Determination of the biaxial strain in the (110) plane that yields a target band gap in Ba2ZrPbO6 (P4/mmm)

The question addressed here is at which biaxial strain in the (110) plane the band gap of Ba2ZrPbO6 (P4/mmm) reaches 1.230 eV, within 0.010 eV. It is answered by PBE calculations in VASP. Calculations can be carried out only at -1, -0.5, 0, +0.5 and +1 %.

The search begins at 0 %, where the value is 1.198 eV. This is below the target. To establish which way the value changes, a second run is made at +1 %, with the result 1.084 eV.

Linear estimation from the last two results places the target near -0.28 %. The closest setting available is -0.5 %, where the value is 1.253 eV. Neither -0.5 % nor 0 % gives a result within the tolerance, although they are neighbouring settings and the target, 1.230 eV, lies between their results. The closest result is 1.253 eV, for -0.5 %. A linear estimate places the target at about -0.29 %.